Setting the mean nearest-neighbour distance of Al2SbAs (R3m) through the choice of biaxial strain in the (0001) plane

For Al2SbAs (R3m), which biaxial strain in the (0001) plane brings the mean nearest-neighbour distance to 2.510 Å, within 0.001 Å? Each trial is a PBE+D3(BJ) calculation in CP2K 2026.2. The available settings are -1.5, -0.75, 0, +0.75 and +1.5 %. There are no runs at any other setting.

The first calculation, at 0 %, yields 2.516 Å. The value so far is too high. Since stretching a crystal usually moves its atoms apart, the next setting to try is -1.5 %, on the side that this points to. It gives 2.503 Å.

Draw a straight line through the last two points: it hits the target near -0.69 %. We take -0.75 %, the closest setting, and get 2.510 Å. This lies within the tolerance of the target, and the search is done.